The volume per atom of Li2S (antifluorite) is calculated at several values of share of Li replaced by Na with PBEsol in VASP, until it reaches 16.34 Å³ to within 0.30 Å³. Calculations are available only at 16.7, 50, 83.3 and 100 %.

At 83.3 %, the first calculation gives 21.74 Å³. As the result is too high and the direction is not yet known, a further run is made at 100 %. This gives 22.95 Å³. The last two runs, joined by a straight line, reach the target at approximately 9 %. The next run is therefore at 16.7 %, which gives 16.52 Å³. With 16.52 Å³ at 16.7 %, the target of 16.34 Å³ is reached. In total, three runs were made.